The task was to find the biaxial strain in the (100) plane that brought the strain normal to the plane of ScAlGa2O6 (Cm) to 1.523 %, within 0.100 %. Calculations were done with PBE in VASP 6.6.1. Only the settings -1.5, -0.75, +0.75 and +1.5 % were accessible to the calculations.

Starting at −0.75 %, we obtained 0.700 %. The value was too low. Since a crystal that is stretched in a plane usually gets thinner across it, the next run used −1.5 %, which gave 1.558 %. The value was within the tolerance, which ended the search.